Question: which strain along [11-20] under uniaxial stress gives ZnS (wurtzite) a minimum direct gap of 2.40 eV, within 0.01 eV? It is answered by runs with PBEsol+D3(BJ) in SIESTA 5.4.2. Results can be obtained for -3.6, -2.4, -1.2 and 0 %, and for no other settings.

At 0 %, the first run gives 2.54 eV.

At the outermost setting the value was already too high. The remaining settings therefore all lie on one side, and −2.4 % comes next, giving 2.44 eV.

From the last two runs, a linear estimate gives about −3.4 %. Of the settings available, −3.6 % is nearest: 2.38 eV.

Between the neighbouring settings −3.6 % and −2.4 % the result passes the target of 2.40 eV, yet both miss the tolerance. So the search ends without a match. −3.6 % comes closest with 2.38 eV, and a straight line between the two points gives about −3.2 % for the target.